## Minimum direct gap of ZnCdO2 (R3m) and the thickness of a film with (11-20) faces required for a given value

Calculations with PBE+D3(BJ) in SIESTA 5.4.2 are carried out at several values of the thickness of a film with (11-20) faces until the minimum direct gap of ZnCdO2 (R3m) lies within 0.020 eV of 1.050 eV. The settings open to calculation are restricted to 5, 6.7, 8.4 and 10.1 Å.

The initial run is made at 8.4 Å and gives 0.878 eV. Since the result is too low and its trend with the setting is not yet known, a further run follows at 6.7 Å, with 1.054 eV. That result lies within the tolerance, and the search is complete.